Target: a band gap of 2.603 eV, within 0.080 eV, among 9 crystals that contain aluminium. Each candidate is calculated in turn with HSE06@PBE in GPAW. Relaxation of the crystal structures had been carried out with PBE beforehand.

The mean atomic mass of every candidate is already known and is listed below.

```
candidate           mean atomic mass (u)
NbAlO4 (P2_1/c)                    30.65
AlGa2In2N5 (I-4m2)                 46.61
SrAl2SnO6 (P-3m1)                  35.63
Al3InP4 (Amm2)                     39.96
YAl3Ga2N6 (P3m1)                   32.78
Al6Sb2As3P (Cm)                    55.10
Al3In3WO12 (R3)                    42.17
Zn6Al3GaO12 (Cm)                   33.41
YAlGa2N4 (P-42m)                   38.92
```

Among crystals that contain aluminium, a higher mean atomic mass has mostly gone with a smaller band gap in earlier results, and the search uses this as a guide. A first calculation for NbAlO4 returns 3.557 eV. Next, YAlGa2N4, picked for its higher mean atomic mass of 38.92 u because the last value was too high. It returns 2.505 eV. With the result too low, the search moves to SrAl2SnO6, whose mean atomic mass is 35.63 u, a lower value. It yields 2.553 eV. Since this crystal fits, the search stops after three runs.